## Which of the crystals of four elements has the longitudinal speed of sound I am after

I want to find which of 12 crystals of four elements has a longitudinal speed of sound of 6.496 km/s, within 0.200 km/s. I calculate the longitudinal speed of sound for one candidate at a time with PBEsol in the unnamed code.

Known beforehand for all candidates: the mean atomic mass, as follows.

| candidate | structure | mean atomic mass (u) |
|---|---|---|
| MnNiC2O6 | R-3 | 23.4 |
| AlIn3Sb3P | R3m | 96.0 |
| AlGaInN3 | P6_3mc | 42.3 |
| TiAlMoC | P6_3mc | 45.7 |
| Zn2GaPN4 | I-4 | 35.9 |
| BaSr2Pt3Sb3 | R32 | 140.3 |
| Zn3Be2CdTe6 | P1 | 91.0 |
| LaMg2TaO6 | C2/m | 46.4 |
| TiNbAl2Ru4 | R-3m | 74.9 |
| TiTaCN | Pmm2 | 63.7 |
| ZnGaCuIr | I-4m2 | 97.7 |
| Ti2Co3Pt2Ir | C2/m | 106.9 |

Previous results for crystals of four elements link a higher mean atomic mass with a lower longitudinal speed of sound in most cases, and I choose the next candidate with that in mind. For ZnGaCuIr, the first candidate, the result is 4.653 km/s. That is too low, so next is a crystal with a lower mean atomic mass: TiTaCN, at 63.7 u. It gives 6.734 km/s. Linear estimate: mean atomic mass about 67.6 u. Nearest remaining: TiNbAl2Ru4, 74.9 u. Result: 6.584 km/s. That matches 6.496 km/s within tolerance, so I have my crystal.